### Matching of a target heat capacity at 300 K within a set of crystals that contain scandium

A heat capacity at 300 K of 20.41 J/(K·mol of atoms), within 0.20 J/(K·mol of atoms), is sought among 8 crystals that contain scandium. For this purpose, the candidates are calculated individually with UPET 0.3.1 at the PET-OMAD-S level. For all candidates, the mean atomic mass is available beforehand. The values are listed below.

```
candidate            mean atomic mass (u)
ScInN2 (P3m1)                          47
ScAlN2 (P3m1)                          25
Sc4Ni3PdSb4 (P-43m)                    79
ScGaN2 (P3m1)                          36
Na3ScIn2S6 (C2/m)                      45
ScCu2Si2 (I4/mmm)                      46
YScGaN3 (P3m1)                         41
Sc4Se3S (Pm-3m)                        56
```

Earlier results for crystals that contain scandium show that those with a higher mean atomic mass mostly have a higher heat capacity at 300 K. This was used to guide the choice of candidates.

Starting with ScCu2Si2, a value of 22.55 J/(K·mol of atoms) is obtained. With the result above the target, ScGaN2 is selected next for its lower mean atomic mass of 36 u. This yields 18.52 J/(K·mol of atoms). A linear estimate from the two most recent results points to a mean atomic mass of about 41 u. The nearest remaining candidate is YScGaN3, with 41 u, for which 20.44 J/(K·mol of atoms) is obtained. As this value lies within the tolerance of the target, the search among the crystals was concluded with this candidate.